At which pressure does the volume per atom of V3Si (Pm-3n) come to 12.62 Å³, within 0.02 Å³? This is answered with PBEsol in the unnamed code. The available runs are limited to -1, 0, 4.2, 9 and 60 GPa.

The first run, at 4.2 GPa, gives 12.32 Å³. The next run uses -1 GPa and gives 12.63 Å³. This choice follows from the last result, which was too low, and from the fact that pressure lowers the volume per atom. This meets the target of 12.62 Å³ within the tolerance. The search is complete.